Search for the strain along [010] under uniaxial stress that brings the mean nearest-neighbour distance of Ti2PdPtSi4 (Pm) to 2.4420 Å, within 0.0007 Å. The values are calculated with r2SCAN in VASP. Runs can be made only at -2, -1, 0, +1 and +2 %. Settings in between cannot be run.

Start at +2 %. Result: 2.4279 Å. The first run used a setting at one end of the range. Its result was too low. Only settings on one side remain. The next run uses 0 % and gives 2.4349 Å.

A straight line through the last two runs reaches the target at about -2.0 %. The nearest available setting is -2 %. It gives 2.4419 Å. That meets the tolerance, and the search stops after three runs.